## Data for AlGa2InO6 (R3): band gap against biaxial strain in the (0001) plane

The biaxial strain in the (0001) plane at which the band gap of AlGa2InO6 (R3) comes to 4.29 eV, within 0.02 eV, is sought. Calculations were performed with HSE06@PBE in GPAW 26.7.0. The crystal structures had been relaxed with PBE before these calculations. No settings other than -3, -2, -1 and 0 % were considered in the calculations.

First, a run at 0 % is performed, giving 4.01 eV. The extreme setting used first gave too low a value. Consequently, only the settings on one side were left to be tried, and the run with -2 % followed, yielding 4.29 eV. The target 4.29 eV is thereby reached within the tolerance, and no further runs were made.